Here we search 11 crystals of space group R-3m for a mean nearest-neighbour distance of 2.7404 Å, to within 0.0300 Å. Each candidate is calculated in turn with PET-MAD-S 1.6, using UPET.

The mean atomic mass of each candidate is already known and is listed below.

| candidate | mean atomic mass (u) |
|---|---|
| Ca2AsF | 44 |
| CuAuSn | 126 |
| GeSnS2 | 64 |
| Hg2TeSe | 152 |
| CdSn2As2 | 100 |
| NaYF4 | 31 |
| NbVC2 | 42 |
| Li2HCl | 13 |
| Ge2Sn3 | 100 |
| ZrV3C4 | 37 |
| AuPt | 196 |

Among crystals of space group R-3m, a higher mean atomic mass has mostly gone with a larger mean nearest-neighbour distance in earlier results. That is used here to pick candidates.

1. We start with NbVC2. Its mean nearest-neighbour distance comes out at 2.1439 Å.
2. Since the value falls short, we turn to Hg2TeSe, with a higher mean atomic mass of 152 u. The result is 2.9420 Å.
3. By a straight line through the two latest points, the target corresponds to a mean atomic mass of about 124 u. We pick CuAuSn, at 126 u, and get 2.6155 Å.

Result: no crystal found. The expected mean atomic mass is somewhere between 126 u and 152 u, going by the data so far and the rule used to pick candidates. No untried candidate lies in that interval. For reference, the closest value came from CuAuSn: 2.6155 Å.